**Matching a required maximum zone-centre phonon frequency without LO shift within crystals that contain lutetium**

Using PBEsol in VASP 6.6.1, we calculate the maximum zone-centre phonon frequency without LO shift of 15 crystals that contain lutetium in sequence until one reaches 436.48 cm⁻¹ within 30.00 cm⁻¹. Previous calculations provide the following values of mean nearest-neighbour distance for the candidates:

<table>
<tr><th>candidate</th><th>mean nearest-neighbour distance (Å)</th></tr>
<tr><td>LuNbPb2O6 (Fm-3m)</td><td>2.18</td></tr>
<tr><td>Lu4As3P (Pm-3m)</td><td>2.79</td></tr>
<tr><td>LuPO3 (R-3c)</td><td>1.81</td></tr>
<tr><td>LuTaO4 (P2/c)</td><td>1.97</td></tr>
<tr><td>LuSc2InN4 (P2/m)</td><td>2.26</td></tr>
<tr><td>Lu3PbC (Pm-3m)</td><td>2.55</td></tr>
<tr><td>CsLu2AsC (P4mm)</td><td>2.65</td></tr>
<tr><td>LuGaO3 (cubic perovskite)</td><td>2.04</td></tr>
<tr><td>LuHgSn (half-Heusler)</td><td>2.94</td></tr>
<tr><td>LuMg (CsCl type)</td><td>3.19</td></tr>
<tr><td>LuTl3 (Cu3Au type)</td><td>3.28</td></tr>
<tr><td>LuGa2Ni2 (I4/mmm)</td><td>2.47</td></tr>
<tr><td>Lu2InN3 (I4/mmm)</td><td>2.32</td></tr>
<tr><td>LuNiP (half-Heusler)</td><td>2.51</td></tr>
<tr><td>Lu2InN3 (P-3m1)</td><td>2.34</td></tr>
</table>

Among crystals that contain lutetium, previous calculations indicate that those with a larger mean nearest-neighbour distance tend to have a lower maximum zone-centre phonon frequency without LO shift. The search uses this trend.

The search begins with LuPO3. Its calculated maximum zone-centre phonon frequency without LO shift is 498.02 cm⁻¹. This is too high, so a crystal with a larger mean nearest-neighbour distance follows: LuTaO4, with 1.97 Å. It gives 806.92 cm⁻¹. The result for LuTaO4 moved away from the target, against the rule of thumb, so mean nearest-neighbour distance does not account for everything. To lower the result, the search moves to a larger mean nearest-neighbour distance with CsLu2AsC (2.65 Å), which gives 369.95 cm⁻¹. A straight line through the last two results puts the target at a mean nearest-neighbour distance of about 2.55 Å. Of the remaining candidates, Lu3PbC comes nearest (2.55 Å) and gives 452.52 cm⁻¹. This is the crystal sought, and the search ends after four runs.